Our target is a mean nearest-neighbour distance of 2.637 Å for In4Se3S (P3m1), within 0.001 Å, and the setting to vary is the biaxial strain in the (0001) plane. Each run is a PBE+D3(BJ) calculation in GPAW. Only certain settings are open to the calculations here, namely -1.5, -0.75, 0, +0.75 and +1.5 %.

The first run, at 0 %, gives 2.623 Å.

At this point the value is too low. It is well established that stretching a crystal usually moves its atoms apart, so +0.75 % is the sensible next step. It gives 2.630 Å.

If the last two results are joined by a straight line, the target lies at about +1.50 %. The nearest setting available, +1.5 %, gives 2.637 Å.

That is within the tolerance, so the search stops here.